Target: a mean nearest-neighbour distance of 2.88 Å, within 0.01 Å, for Bi2Sb2Te5S (C2/m). Setting varied: share of Te replaced by Se. Method: PBE+D3(BJ) in Quantum ESPRESSO. No setting other than 0, 20, 60, 80 and 100 % can be run.

A first calculation at 80 % returns 2.86 Å. Below the target, and with one run the way to go is unclear. The run at 60 % gives 2.88 Å. That result meets the target of 2.88 Å within the tolerance. The search stops after two runs.